### Required biaxial strain in the (010) plane for a given maximum zone-centre phonon frequency without LO shift of NbWCN (Pmm2)

The question is at which biaxial strain in the (010) plane the maximum zone-centre phonon frequency without LO shift of NbWCN (Pmm2) reaches 706 cm⁻¹, within 3 cm⁻¹. I answer it with PET-OMat-S calculations in UPET. Only the following settings can be run: -4.5, -3, -1.5 and 0 %.

The first run, at 0 %, gives 663 cm⁻¹.

I began at one end of the available settings. The value was too low, so the only settings left to try were on one side, and I continued with −3 %. It gave 706 cm⁻¹. That is within tolerance, so I stopped there.